Biaxial strain in the (0001) plane required for a given strain normal to the plane of GeSb4Te7 (P-3m1)

At what biaxial strain in the (0001) plane does GeSb4Te7 (P-3m1) have a strain normal to the plane of 2.3 %, within 0.2 %? Calculations with rev-vdW-DF2 in Quantum ESPRESSO answer this. Calculations are available only at the following settings: -2, -1, +1 and +2 %.

The first run, at -1 %, gives 1.1 %. The value so far is too low. Since a crystal that is stretched in a plane usually gets thinner across it, the next setting is -2 %, on the side this points to. It gives 2.2 %. Here the result is close enough to 2.3 % to fall within the tolerance, which ends the search.